Finding the biaxial strain in the (010) plane that gives TiMoN2O2 (C2/m) a chosen volume per atom

The aim is to find the biaxial strain in the (010) plane at which the volume per atom of TiMoN2O2 (C2/m) reaches 13.019 Å³, within 0.020 Å³. Calculations with PET-OMat-S in UPET 0.3.1 answer this. Each calculation must use one of the settings -1, -0.5, 0, +0.5 and +1 %. Settings outside this list are not available.

The first run, at +0.5 %, gives 12.928 Å³. The value obtained so far was too low. It is known that stretching a crystal usually gives it more volume. The next run therefore used +1 %, on the side this points to. It gave 13.021 Å³. The result meets the target of 13.019 Å³ within the tolerance. No further run is needed, and the search ends after two runs. Between the runs, the value 13.019 Å³ is crossed at about +0.989 %, according to interpolation.